Control of strain normal to the plane in Sn (diamond) by biaxial strain in the (110) plane

The aim is to find the biaxial strain in the (110) plane that brings the strain normal to the plane of Sn (diamond) to 0.3 % with a tolerance of 0.1 %. Calculations are carried out at the LDA level in SIESTA 5.4.2. The search is restricted to the discrete settings -1, -0.5, +0.5 and +1 %.

An initial run at −1 % yields 0.8 %. The present value is too high. Because a crystal that is stretched in a plane usually gets thinner across it, the appropriate next setting is −0.5 %, and this yields 0.4 %. Agreement with 0.3 % is thus achieved within the tolerance, concluding the search after two runs.